The question addressed by these SevenNet-l3i5+D3(BJ) calculations in SevenNet is at which share of Ga replaced by In the lattice parameter c of Al5Ga3Sb4As4 (Cm) equals 8.691 Å, within a tolerance of 0.010 Å. Runs can be performed at 0, 33.3, 66.7 and 100 %, and at no settings in between.

Starting from 33.3 %, the first result is 8.480 Å. To learn which way the value moves, a second run is made at 66.7 %, since the result so far is too low. This run gives 8.581 Å. The last step went in the right direction but not far enough, so the next run is at 100 %, further on. It gives 8.685 Å. The value is close enough to the target, and the search ends after three runs.